At which biaxial strain in the (001) plane does the density of Ga2Cu (P4/mmm) reach 7.526 g/cm³, within 0.010 g/cm³? We answer this with PBEsol calculations in GPAW 26.7.0. We can only run the calculation at -2.25, -1.5, -0.75 and 0 %. No other settings are available.

We begin with −0.75 % and obtain 7.450 g/cm³. So far the result is too low. Because stretching a crystal usually lowers its density, the next setting is −2.25 %. It gives 7.599 g/cm³.

We draw a straight line through the last two results. It meets the target near −1.52 %. We run at −1.5 %, the closest setting, and get 7.527 g/cm³. This is close enough to 7.526 g/cm³. The search ends after three runs.

The following table collects the runs described above. The first run made is at the top.

| strain (%) | density (g/cm³) |
|---|---|
| −0.75 | 7.450 |
| −2.25 | 7.599 |
| −1.5 | 7.527 |